At what strain along [100] under uniaxial stress does the band gap of SiGeO4 (Cmmm) reach 2.724 eV, to within 0.009 eV? This question is addressed here by calculations with PBE in VASP 6.6.1. The set of settings at which calculations were possible is limited to -2, -1, 0, +1 and +2 %.

A first run is made at −2 %, giving 2.792 eV. A value that is too high at an extreme setting leaves only one direction open. Accordingly, 0 % was examined next, and it gave 2.696 eV. Drawing a straight line through the two most recent results suggests about −0.6 %. The run is therefore made at −1 %, the nearest available setting, and yields 2.743 eV. Between the adjacent settings −1 % and 0 % the result passes the target of 2.724 eV, but neither lies within the tolerance. The nearest result is that of −1 %, namely 2.743 eV. By linear interpolation, the target would be reached at about −0.6 %.